### Adjusting the pressure to reach a required lattice parameter a of Pt (fcc)

For Pt (fcc), the pressure is sought at which the lattice parameter a comes to 3.911 Å (within 0.001 Å). Calculations with MEAM in LAMMPS 22 Jul 2025 were used for this. The available settings are limited to 0, 1.5, 3 and 6 GPa.

The first run, at 0 GPa, gives 3.917 Å.

The value so far is too high. Since pressure usually shortens the lattice parameters, the next run uses 1.5 GPa, which gives 3.911 Å. The result is close enough to the target of 3.911 Å, and two runs were needed in total.